Tuning the volume per atom of CdGeAs2 (I-42d) by strain along [110] under uniaxial stress

To find the strain along [110] under uniaxial stress that brings the volume per atom of CdGeAs2 (I-42d) to 25.594 Å³ (within 0.030 Å³), a series of HSE06 calculations was run in the unnamed code. Runs are available only at -3, -1.5, 0, +1.5 and +3 %.

A first calculation at +1.5 % returns 25.475 Å³. At this stage the value is too low. Given that stretching a crystal usually gives it more volume, +3 % is the setting to try. It returns 25.597 Å³. That is within tolerance of the target, so the search stops here.